Search over biaxial strain in the (11-20) plane for ZnTe (P6_422): the mean nearest-neighbour distance should come to 2.673 Å within 0.003 Å. Calculations: PET-MAD-S 1.6, UPET. The available settings are -3.6, -2.4, -1.2 and 0 %, and no runs can be made at other values.

Initial setting 0 % gives 2.693 Å. Current value: too high. It is known that stretching a crystal usually moves its atoms apart. This points to -2.4 % as the next setting, and it gives 2.657 Å. A straight line through the last two runs reaches the target at about -1.3 %. Nearest available setting: -1.2 %, giving 2.674 Å. This meets the target within the tolerance, and no further runs are needed.